The goal is a crystal with a mean nearest-neighbour distance of 2.5982 Å. A deviation of up to 0.0300 Å is accepted. There are 15 crystals that contain zirconium to choose from. We calculate them one by one with CHGNet 0.3.0 in the chgnet package. The known mean atomic mass of the candidates is as follows.

```
candidate         structure  mean atomic mass (u)
ZrSO           half-Heusler                  46.4
ZrHf3O8                Cmmm                  62.9
ZrSi3O8                C2/m                  25.3
ZrAu2                I4/mmm                 161.7
ZrTi3N4                Cmmm                  36.4
ZrGeO4               Pmn2_1                  38.0
ZrHfC2               P4/mmm                  73.4
Ba2ZrTiO6             Fm-3m                  51.0
Ba3ZrTi2O9             P4mm                  49.5
ZrP2                 P6/mmm                  51.1
ZrHfTi2Si4Ge4            C2                  64.0
Zr3HfO8               I-42m                  48.3
SrZrHfSnO6              R3m                  57.2
Zr3HfO8                Pmm2                  48.3
ZrC2                 P6/mmm                  38.4
```

The choice follows a trend seen in earlier results for crystals that contain zirconium. Those with a higher mean atomic mass mostly have a larger mean nearest-neighbour distance.

The search begins with ZrAu2, which gives a mean nearest-neighbour distance of 2.9121 Å. Too high. The next candidate should have a lower mean atomic mass. ZrHfTi2Si4Ge4, at 64.0 u, gives 2.6785 Å. A straight line through the last two results puts the target at a mean atomic mass of about 30.4 u. Of the crystals left, ZrSi3O8 comes nearest, with 25.3 u. It gives 1.8253 Å. A linear estimate from the last two results points to a mean atomic mass near 60.4 u. The closest remaining candidate is ZrHf3O8 (62.9 u). Its result is 2.1979 Å. The target was 2.5982 Å. By the data and the search rule, the wanted mean atomic mass lies between 62.9 u and 64.0 u. None of the remaining candidates lies in this range. The closest was ZrHfTi2Si4Ge4, at 2.6785 Å. So the search found no crystal.